Search among crystals of four elements for a specified maximum zone-centre phonon frequency without LO shift

For 11 crystals of four elements, the task is to find one whose maximum zone-centre phonon frequency without LO shift equals 707.63 cm⁻¹ within 20.00 cm⁻¹, by calculating the maximum zone-centre phonon frequency without LO shift of single candidates in the unnamed plane-wave code with PBEsol. For guidance, the mean atomic mass of every candidate, known in advance, is tabulated below.

\begin{tabular}{lr}
\hline
candidate & mean atomic mass (u) \\
\hline
SrMg2InSn (I4mm) & 74.0 \\
Al2Ga4SbN5 (Pm) & 43.7 \\
VTl2CS (P-6m2) & 100.8 \\
ZrTiMo2N4 (P4mm) & 48.4 \\
Ti2Pd3MoGe3 (Amm2) & 81.0 \\
ScGa2InN4 (P3m1) & 44.4 \\
Ti3NbSi3Ge (Pm) & 49.2 \\
ZrVSiC (P4/mmm) & 45.6 \\
Cu2HgSiSe4 (I-42m) & 84.0 \\
ZnCdTeSe (Pmm2) & 96.1 \\
AlGa4P2N3 (R3m) & 41.0 \\
\hline
\end{tabular}

In earlier results for crystals of four elements, the mean atomic mass and the maximum zone-centre phonon frequency without LO shift mostly move in opposite directions: a higher mean atomic mass goes with a lower maximum zone-centre phonon frequency without LO shift. This trend is used in selecting the next candidate.

A first calculation for ZrTiMo2N4 gave a maximum zone-centre phonon frequency without LO shift of 625.48 cm⁻¹.

Being below the target, the result points to a lower mean atomic mass. For AlGa4P2N3 (mean atomic mass 41.0 u), the calculation gave 706.20 cm⁻¹.

This is within the tolerance of the target, so this crystal is the one sought, and the search was ended after two runs.